# Effect of strain along [110] under uniaxial stress on the density of W7Mo (P-4m2)

Target: a density of 18.019 g/cm³ for W7Mo (P-4m2), within 0.010 g/cm³. Setting varied: strain along [110] under uniaxial stress. Method: PBEsol in VASP 6.6.1. The data set covers -2, -1, 0, +1 and +2 % and no other settings.

The search begins at +1 %, with a result of 17.957 g/cm³. The value so far is too low. Since stretching a crystal usually lowers its density, the next run uses −1 %. It gives 18.078 g/cm³. A linear estimate from the last two runs gives about 0.0 %. We run at the nearest setting, 0 %, and get 18.018 g/cm³. The target is met within the tolerance. The search ends after three runs.